# Finding a crystal with a chosen defect formation energy among point defects in crystals that contain nitrogen

The target is a defect formation energy of 5.55 eV, within 0.30 eV, among 12 point defects in crystals that contain nitrogen. Calculations with PBE in the unnamed plane-wave code were done for one candidate at a time.

For each of the candidates, the outward shift of the neighbours is known from previous calculations. These values are given below.

| candidate | crystal structure | defect | mean outward shift of neighbours (Å) |
|---|---|---|---|
| Al2Ga3In3N8 | Cm | In vacancy (site 3 of 3), cell of 31 atoms | 0.106 |
| Sc2GaInN4 | P3m1 | Ga-on-In antisite, cell of 32 atoms | −0.155 |
| HfWCN | P3m1 | N vacancy, cell of 35 atoms | 0.026 |
| Ta2NbN3 | P-6 | Nb vacancy, cell of 35 atoms | 0.060 |
| Nb3CN2 | Amm2 | C vacancy, cell of 29 atoms | 0.035 |
| ZrHf2CN2 | P3m1 | Hf vacancy (next to 3 C and 3 N), cell of 23 atoms | 0.102 |
| HfW5N6 | P-31m | W vacancy (site 1 of 3), cell of 35 atoms | 0.079 |
| W6MoN7 | Cm | W vacancy (site 3 of 6), cell of 41 atoms | 0.030 |
| GaAlN2 | Cm | Al vacancy (site 1 of 2), −3.6% biaxial strain in the (100) plane, cell of 31 atoms | 0.198 |
| AlGa3In2N6 | P3m1 | In vacancy (site 1 of 2), cell of 35 atoms | 0.061 |
| WN | wurtzite | N vacancy, cell of 35 atoms | −0.104 |
| SiGe3Sn2N8 | R-3m | N vacancy (next to 2 Ge, 1 Si and 1 Sn), cell of 27 atoms | 0.020 |

Previous results indicate that, for point defects in crystals that contain nitrogen, those with a larger outward shift of the neighbours tend to have a higher defect formation energy as well. I used this to select the candidates.

The search started with the C vacancy in Nb3CN2, giving a defect formation energy of 1.56 eV.

Since the result is too low, I moved to the In vacancy in Al2Ga3In3N8, whose outward shift of the neighbours is larger at 0.106 Å, and this gives 5.33 eV.

As this falls within the tolerance, this crystal is the one sought, and no further crystals were examined.